The following runs, performed with MACE-MPA-0 in MACE 0.3.16, seek the shear strain between [1-100] and [11-20] that brings the mean nearest-neighbour distance of SiC (P6_3mc) to 1.895 Å, with a tolerance of 0.001 Å. Calculations are available only at the following settings: 0, +1.5, +3 and +4.5 %.

The search begins at 0 %, where the result is 1.900 Å. At the extreme setting used first, the value was too high. This leaves only the settings on one side to be tried. The run at +1.5 % gives 1.896 Å. This lies within the tolerance around the target of 1.895 Å, and the search ends after two runs.